We look for the biaxial strain in the (001) plane that brings the band gap of ScTaO4 (Cmmm) to 2.605 eV, allowing a tolerance of 0.004 eV. The calculations use PBE in VASP 6.6.1. Calculations are available only at -3.6, -2.4, -1.2 and 0 %, so the answer has to be one of these settings.

The search opens with a run at 0 %, which gives 2.544 eV. The first run used a setting at the end of the available range, and its result was too low. Only settings on one side therefore remain, and the next to try is -2.4 %, which gives 2.604 eV. This is within the tolerance, so the search ends here.